### Which of the crystals of space group P-4m2 has the wanted minimum optical phonon frequency

Which of 11 crystals of space group P-4m2 has a minimum optical phonon frequency of 100.83 cm⁻¹, within 5.00 cm⁻¹? To find out, the minimum optical phonon frequency is calculated with PBE in the unnamed code for one candidate at a time.

For each candidate, the bulk modulus is already known from earlier calculations, and we list it below.

```
candidate   bulk modulus (GPa)
Al2PN                    118.2
ZnCuO2                   127.3
GaAlAs2                   64.2
Tl6BiSb5                  28.6
MgZn2HgTe4                38.2
GaInN2                   143.4
In6BiSb5                  35.6
Ge3Sn                     50.9
GaAlSb2                   47.2
GaAlP2                    79.8
Si3Sn                     70.0
```

For crystals of space group P-4m2, earlier results indicate that the minimum optical phonon frequency is mostly higher where the bulk modulus is higher. The choice of candidates follows this trend.

Our first calculation is for Tl6BiSb5, and the result is 12.78 cm⁻¹. Too low. Following the rule of thumb, we move to a higher bulk modulus and calculate GaAlP2 (79.8 GPa), which gives 122.72 cm⁻¹. If the value changed linearly with the bulk modulus, the target would lie at about 69.6 GPa. Of the candidates still open, Si3Sn (70.0 GPa) is the closest, and it gives 97.73 cm⁻¹. With this value inside the tolerance, the search is complete after three runs, and this crystal is the one sought.